Using PBEsol in GPAW, we searched for the strain along [0001] under uniaxial stress that brings the lattice thermal conductivity at 300 K of GaAlAs2 (P3m1) to 29.75 W/(m K), with a tolerance of 0.10 W/(m K). Our runs are restricted to 0, +1.2, +2.4 and +3.6 %, which means any answer must come from among these points.

The search opened with a run at 0 %, which gave 32.48 W/(m K). Since the first result was too high and had come from a setting at the edge of the range, every remaining candidate lay on a single side of it. The search moved to +1.2 %, and this run gave 31.88 W/(m K). That step was in the right direction but fell short, and going on to +2.4 % gave 30.95 W/(m K). From a linear estimate based on the last two runs we expected the target at about +3.9 %, so we ran at +3.6 %, the closest setting available, and obtained 29.72 W/(m K). That is close enough to the target of 29.75 W/(m K), and no further runs were needed.